Which of the crystals of three elements has the wanted band gap

Goal: among 14 crystals of three elements, one with a band gap of 2.875 eV, within 0.200 eV. The band gap is calculated per candidate with HSE06 in the unnamed plane-wave code. These calculations start from structures relaxed with PBE. The mean atomic mass of every candidate is already known and is listed below.

```
candidate	mean atomic mass (u)
Cd2SnO4 (spinel)	58
ScNbO4 (C2/c)	34
ScGa3O6 (R3)	35
CdRh2O4 (spinel)	55
Zr2TiSe6 (Immm)	78
CdHgS2 (R3m)	94
SnPb4S5 (I4/mmm)	111
MgZn3O4 (Cm)	36
CdHgS2 (Pmn2_1)	94
HfSi6C7 (R3m)	31
Nb4AlN5 (C2/m)	47
KTaO3 (Amm2)	54
IrMo3O8 (R-3)	51
Sc3Al2N5 (C2/m)	26
```

For crystals of three elements, earlier results link a higher mean atomic mass to a smaller band gap in most cases. The choice of candidates follows this rule. We start with CdHgS2 (Pmn2_1) and obtain a band gap of 1.179 eV. The result falls short of the target. We pick a crystal with a lower mean atomic mass, Cd2SnO4 at 58 u, and obtain 1.622 eV. We need a higher value and therefore a lower mean atomic mass. The next candidate, MgZn3O4 (36 u), yields 2.963 eV. This crystal is the one that was looked for, and the search ends.